**Selecting a crystal from the crystals of space group R3 by its band gap**

Among 12 crystals of space group R3, we searched for one with a band gap of 1.82 eV, within 0.10 eV, calculating one candidate at a time with GPAW at the MS2 level. Structural relaxation preceded these calculations and was done with PBE.

For every candidate, the mean atomic mass was available beforehand and is given below.

| candidate | mean atomic mass (u) |
|---|---|
| Ga4Ni3Pt | 81.26 |
| LuAl2GaO6 | 39.47 |
| AlIn3O6 | 46.74 |
| Al3InO6 | 29.18 |
| GaIn3S6 | 60.65 |
| MgCdSn2O6 | 47.01 |
| AlGa2As3 | 65.20 |
| MgZnSiSnO6 | 33.25 |
| Ta2PbO6 | 73.90 |
| MgZnSiGeO6 | 28.64 |
| MgZnSn2O6 | 42.31 |
| MgZnSi2O6 | 24.18 |

The choice among the candidates is guided by earlier results for crystals of space group R3, in which a higher mean atomic mass mostly came with a smaller band gap. The search starts with Al3InO6, which yields a band gap of 3.80 eV. The value lies above the target, and the next candidate, GaIn3S6, has a higher mean atomic mass of 60.65 u. It yields 0.66 eV. A linear estimate from the last two results places the target near a mean atomic mass of 49.02 u. The closest remaining candidate is MgCdSn2O6, with 47.01 u. It gives 1.83 eV. The search therefore ends with this crystal, which is the one that was sought.